## Picking a crystal by mean nearest-neighbour distance from crystals that contain aluminium

Question: which of the 15 crystals that contain aluminium has a mean nearest-neighbour distance of 2.18 Å, within 0.03 Å? I calculate the mean nearest-neighbour distance with PBEsol in the unnamed code, one candidate at a time. Known mean atomic mass of each candidate:

```
candidate,structure,mean atomic mass (u)
Al2GaInSbAs3,P1,73.13
Al2Ru,Pnma,51.68
Al2CuAgTe4,I-42m,91.97
AlFe6BiN2,Fm-3m,59.90
Sc2AlN3,C2/c,26.49
ScAlGa2N4,P3m1,33.43
AlGa3Bi2As2,Cmm2,100.49
Al3Ir2,P-3m1,93.08
Al2SbP,P-4m2,51.67
LuAl3,P6_3/mmc,63.98
Al2In3SbN4,Cm,57.62
TaAlO4,I4_1/amd,45.32
TaCrAlC,P6_3mc,67.98
BaAlGeF,P4/nmm,63.98
Al4GaIn5Sb8As2,C2,93.78
```

In earlier results for crystals that contain aluminium, mean atomic masses and mean nearest-neighbour distances mostly rise together, a higher mean atomic mass with a larger mean nearest-neighbour distance. That guides which candidate I try. First candidate: Al4GaIn5Sb8As2. Its mean nearest-neighbour distance comes out as 2.66 Å. Too high, so next a crystal with a lower mean atomic mass: AlFe6BiN2, at 59.90 u. It gives 2.07 Å. Linear estimate: a mean atomic mass of about 66.22 u. Among the remaining crystals TaCrAlC comes closest at 67.98 u. It gives 2.18 Å. That is the one. I stop here.